The aim here is to find the biaxial strain in the (100) plane at which ScNbH2 (Pmmm) attains a mean nearest-neighbour distance of 1.977 Å, to within 0.002 Å. The answer comes from calculations with PBE, run in GPAW. Within this study, a crystal can be computed at 0, +1.2, +2.4 and +3.6 % only.

The first run, at 0 %, gives 1.945 Å.

It is well established that stretching a crystal usually moves its atoms apart. As the current result was too low, the setting +2.4 % was the sensible next choice, and it returned 1.966 Å.

On a linear estimate from the last two runs, the target lies near +3.7 %. The nearest setting on offer is +3.6 %, with a result of 1.977 Å.

That is within the tolerance. The answer is +3.6 %, where the calculation gives 1.977 Å.